Exercise: screening crystals of three elements for a chosen minimum direct gap

I look among 13 crystals of three elements for one with a minimum direct gap of 3.9 eV, within 0.1 eV. Each candidate is calculated separately with AM05 in VASP 6.6.1.

Before starting, I list the mean nearest-neighbour distance of the candidates, which earlier calculations have already provided.

\begin{tabular}{lrr}
\hline
candidate & structure & mean nearest-neighbour distance (Å) \\
\hline
MgSiP2 & I-42d & 2.32 \\
SiGeO4 & P2\_1 & 1.67 \\
Y3InN4 & R-3m & 2.39 \\
Ba2SnO4 & I4/mmm & 2.23 \\
SnPbTe2 & R-3m & 3.17 \\
Ge3SnTe4 & C2/m & 2.96 \\
GaAlAs2 & Cm & 2.45 \\
PbTiO3 & cubic perovskite & 2.12 \\
AlBAs2 & R3m & 2.18 \\
AlGa4Sb5 & I-4m2 & 2.66 \\
LaNbO4 & P-4m2 & 2.15 \\
V2MoO8 & Cmm2 & 1.73 \\
ScGa3N4 & P-43m & 1.98 \\
\hline
\end{tabular}

For crystals of three elements, a larger mean nearest-neighbour distance has mostly gone with a smaller minimum direct gap in earlier results, and this guides my choice.

Starting with LaNbO4, I find 2.1 eV.

Since the value is too low, I move to SiGeO4, whose mean nearest-neighbour distance is smaller at 1.67 Å. The result is 4.0 eV.

This is the crystal I was looking for, so the search ends after two runs.